This study addressed the pressure required for a lattice parameter a of 3.9229 Å in PbTiO3 (cubic perovskite), within 0.0030 Å. The lattice parameter a was calculated with PBE using SIESTA. Only the settings 0, 2.5, 5 and 7.5 GPa were available for the calculations.

At 5 GPa, the initial run resulted in 3.9384 Å. The result was too high, so the next setting was taken on the side indicated by the relation that pressure usually shortens the lattice parameters. 7.5 GPa was then calculated, giving 3.9227 Å. This value fell within the tolerance, so the search was concluded after two runs. Exactly 3.9229 Å would be reached at about 7.47 GPa, as estimated by interpolation between the runs.